**CoNi3Pt4Si8 (Pm): finding the strain along [001] under uniaxial stress that gives the wanted density**

We look for the strain along [001] under uniaxial stress at which the density of CoNi3Pt4Si8 (Pm) reaches 9.327 g/cm³, within 0.004 g/cm³, and answer this with PBE calculations in VASP. We restrict the search to 0, +0.8, +1.6 and +2.4 %, since the setup allows runs at these settings only.

The first run, at 0 %, gives 9.382 g/cm³.

The current value is too high, and stretching a crystal usually lowers its density. The next run therefore uses +1.6 % and returns 9.326 g/cm³.

This is within the tolerance, so the search ends.